### Matching a required maximum zone-centre phonon frequency without LO shift within a set of crystals that contain tin

We now seek, among 10 crystals that contain tin, a crystal with a maximum zone-centre phonon frequency without LO shift of 458 cm⁻¹, allowing 10 cm⁻¹. The maximum zone-centre phonon frequency without LO shift is obtained with PET-MAD-S 1.6 in UPET for one candidate after another. The table below lists the mean nearest-neighbour distance of each candidate, as known from earlier calculations.

| candidate | mean nearest-neighbour distance (Å) |
|---|---|
| Ni3Sn2Te2 (R-3m) | 2.5863 |
| MgSnPbSe3 (P3m1) | 2.9068 |
| Si7Ge2Sn7 (P3m1) | 2.5324 |
| Si6GeSn3 (R3m) | 2.4526 |
| Ga3Au2Ir2Sn3 (Pm) | 2.5743 |
| Li2HgSn (F-43m) | 2.9346 |
| Cu2AgSn (F-43m) | 2.7391 |
| GeSn3Pb2 (Imm2) | 2.8137 |
| Si4Sn3C5 (P3m1) | 2.0148 |
| Sc2SnSe4 (I-4m2) | 2.6784 |

In earlier results for crystals that contain tin, the crystals whose mean nearest-neighbour distance is larger mostly have a maximum zone-centre phonon frequency without LO shift that is lower. This trend guides the choice. Starting with GeSn3Pb2, we find a maximum zone-centre phonon frequency without LO shift of 203 cm⁻¹. To bring the value up, we move to a smaller mean nearest-neighbour distance and take Sc2SnSe4, at 2.6784 Å. The calculation gives 258 cm⁻¹. The value falls short, so we pick Si7Ge2Sn7, whose mean nearest-neighbour distance is smaller at 2.5324 Å. It yields 459 cm⁻¹. This crystal is therefore the one we were looking for.